### Finding a crystal with a given minimum direct gap among crystals of four elements

This search goes through 14 crystals of four elements to find one with a minimum direct gap of 2.13 eV, within 0.08 eV. Candidates are calculated one by one with PBEsol, using GPAW.

The table below lists the mean atomic mass of each candidate, which is already known.

<table>
<tr><th>candidate</th><th>mean atomic mass (u)</th></tr>
<tr><td>Zr2SiGeO8 (P3)</td><td>34.3</td></tr>
<tr><td>NaCuH2Se2 (C2)</td><td>41.1</td></tr>
<tr><td>CsGeI2Br (Pmm2)</td><td>107.8</td></tr>
<tr><td>MgCd2SeS2 (Imm2)</td><td>65.4</td></tr>
<tr><td>Mg2ZrHfO6 (P4/mmm)</td><td>41.4</td></tr>
<tr><td>Ca2TiSiO6 (P4/mmm)</td><td>25.2</td></tr>
<tr><td>AlAgPt3O8 (R3m)</td><td>65.2</td></tr>
<tr><td>ZrCdAu6Se6 (R3)</td><td>132.8</td></tr>
<tr><td>Rb2AlInSe4 (I-42m)</td><td>78.6</td></tr>
<tr><td>NaInBrCl (P4mm)</td><td>63.3</td></tr>
<tr><td>Al3Ga2InSb6 (Pm)</td><td>88.8</td></tr>
<tr><td>MgCdTeS (R3m)</td><td>74.1</td></tr>
<tr><td>HfSnSO2 (P4/mmm)</td><td>72.3</td></tr>
<tr><td>BaSrSeO (P4/mmm)</td><td>80.0</td></tr>
</table>

For crystals of four elements, earlier results give a useful rule: when the mean atomic mass is higher, the minimum direct gap is mostly smaller. The choice below follows this rule.

The first candidate is AlAgPt3O8. Its minimum direct gap comes out as 1.08 eV. To raise the result, we choose a lower mean atomic mass. The candidate NaCuH2Se2 (41.1 u) gives 2.14 eV. This crystal meets the target of 2.13 eV within the tolerance. The search ends here, after two runs.